A screen of crystals that contain phosphorus for a desired bulk modulus

Among 11 crystals that contain phosphorus, the search is for a crystal with a bulk modulus of 85.53 GPa, within 0.90 GPa, and the candidates are taken one by one and calculated with GFN1-xTB using tblite. As a starting point, the table below collects the mean nearest-neighbour distance of each candidate, as obtained in earlier calculations.

```
candidate     structure  mean nearest-neighbour distance (Å)
Al3BAs2P2          Pmm2                               2.2848
GaInP2             P3m1                               2.4554
AlGa4InAs3P3         P1                               2.4307
Al5B2As5P2          R3m                               2.2532
AlGaInP3             Cm                               2.4112
Ga8Sb2As3P3          Pm                               2.4778
Al3GaInP5          Imm2                               2.4263
Al7GaAs6P2         Imm2                               2.3943
Al3As2P              Cm                               2.3862
Al5GaAs4P2           Cm                               2.3879
In3AsP2            P3m1                               2.5866
```

For crystals that contain phosphorus, earlier results indicate that a larger mean nearest-neighbour distance mostly comes with a lower bulk modulus. This relation is used to direct the search.

The first candidate is Al3BAs2P2, and its bulk modulus is calculated to be 83.57 GPa. With the value too low, the next choice is Al5B2As5P2, which has a smaller mean nearest-neighbour distance of 2.2532 Å and gives 85.31 GPa. This is accordingly the crystal that the search set out to find.